This section determines the strain along [110] under uniaxial stress at which the transverse strain of Ta3W3N4 (P4mm) equals 0.119 % to within 0.020 %, using r2SCAN calculations in VASP. Calculations can be carried out only at -1, -0.5, +0.5 and +1 %.

Starting at +1 %, the calculation returns -0.237 %. The current value is too low. It is known that a crystal that is stretched in one direction usually shrinks across it. The search therefore moves to -0.5 %, which yields 0.120 %. The target, 0.119 %, is thus reached within the tolerance after two runs. The setting at which the value would be exactly 0.119 % is estimated by interpolation as about -0.496 %.